### Finding the pressure that gives NbMoN2 (P-6m2) a chosen volume per atom

For NbMoN2 (P-6m2), the volume per atom should reach 10.464 Å³, give or take 0.010 Å³. The setting varied is the pressure, and each run uses PBE in Quantum ESPRESSO. Runs are available only at the following settings: 0, 2.5, 5, 7.5 and 10 GPa.

Starting at 0 GPa, the calculation gives 10.538 Å³. So far the result is too high. It is known that pressure lowers the volume per atom, which points the search toward 5 GPa. That run gives 10.383 Å³. Drawing a straight line through the last two results puts the target near 2.4 GPa. The closest setting on offer is 2.5 GPa, and it gives 10.459 Å³. This is close enough to 10.464 Å³, so no further runs are needed.